### Search for a target minimum direct gap among crystals that contain scandium

The question is which of 15 crystals that contain scandium has a minimum direct gap of 1.510 eV, within 0.070 eV. The minimum direct gap is calculated with AM05 in SIESTA 5.4.2, one candidate at a time. Values of the mean nearest-neighbour distance from earlier calculations are available for all candidates and are given in the table.

\begin{tabular}{lrr}
\hline
candidate & structure & mean nearest-neighbour distance (Å) \\
\hline
Sc2InN3 & I-4m2 & 2.108 \\
ScAlN2 & P4/mmm & 2.149 \\
ScAgO2 & P6\_3/mmc & 2.081 \\
Ba2ScTaO6 & P4/mmm & 2.164 \\
ScAuO2 & P6\_3/mmc & 2.064 \\
Sc2AlInN4 & Cm & 2.159 \\
Sc2AlInN4 & I-4m2 & 2.137 \\
ScTaO4 & P-4m2 & 2.012 \\
ScGaN2 & P3m1 & 1.993 \\
ScAu2BiO4 & P-3m1 & 2.092 \\
YScTa2O8 & P2 & 1.961 \\
ScAl2In3N6 & P31m & 1.991 \\
Sc2GaInO6 & P-3m1 & 2.066 \\
ScTlSe2 & R-3m & 2.854 \\
Sc2Se3 & R-3c & 2.668 \\
\hline
\end{tabular}

Earlier results for crystals that contain scandium show that those with a larger mean nearest-neighbour distance mostly have a smaller minimum direct gap, and this trend guided the choice. A calculation for Sc2Se3, the first candidate, yields 1.165 eV. As the value is below the target, Ba2ScTaO6 is chosen next for its smaller mean nearest-neighbour distance of 2.164 Å, and it gives 1.139 eV. The value for Ba2ScTaO6 departs from the expected trend, and the mean nearest-neighbour distance is therefore not all that counts. Since the value falls short of the target, the next candidate is ScAuO2, whose mean nearest-neighbour distance is smaller at 2.064 Å. Its result is 2.126 eV. Drawing a straight line through the last two points suggests a mean nearest-neighbour distance of roughly 2.126 Å, and Sc2AlInN4 (I-4m2), at 2.137 Å, is the closest candidate left. Its value is 1.463 eV. Its result meets the target of 1.510 eV within the tolerance, which identifies it as the crystal sought.